Pressure as a handle on the change in volume per atom of B (R-3m)

The goal is to find the pressure at which the change in volume per atom for B (R-3m) comes to -4.23 %, within 0.20 %. I ran PBE+D3 calculations in VASP 6.6.1 at several settings. Keep in mind that runs are only possible at 2.5, 5, 7.5 and 10 GPa, so the answer has to be one of those settings.

At 2.5 GPa, the first calculation comes out at -1.13 %. Since the first run used an extreme setting and its value was too high, the search can only move one way from there. The next run, with 5 GPa, gave -2.20 %. A straight-line fit to the last two runs points to about 9.7 GPa. The nearest setting is 10 GPa, with a result of -4.19 %. This one is inside the tolerance, which ends the search.